So here's the problem: for Bi2TeSe2 (R-3m), what share of Se replaced by As gives a lattice parameter a of 4.2093 Å, to within 0.0020 Å? We'll work it out with PBE+D3(BJ) calculations in CP2K. Runs exist for 0, 7.14, 12.5 and 25 %. Those are the only settings we can pick from.

Our first setting is 12.5 %, and it gives 4.2187 Å.

We're above the target, and from one run we can't see which way to go. The next run, at 7.14 %, gives 4.2363 Å.

That moved us the wrong way, so we try 25 %, on the other side, and get 4.2097 Å.

So the result falls within the tolerance, and the search is finished after three runs.